Calculations with PBEsol in VASP seek the share of N replaced by P at which the lattice parameter c of WN (WC type) equals 3.05 Å, within 0.02 Å. Calculations are available only at 0, 33.3, 66.7 and 100 %.

The first run, at 0 %, gives 2.88 Å. A result that is too low at an extreme setting leaves settings on one side only. The search therefore continued with 66.7 %. This run gave 3.05 Å. This is within the tolerance, and the search ended.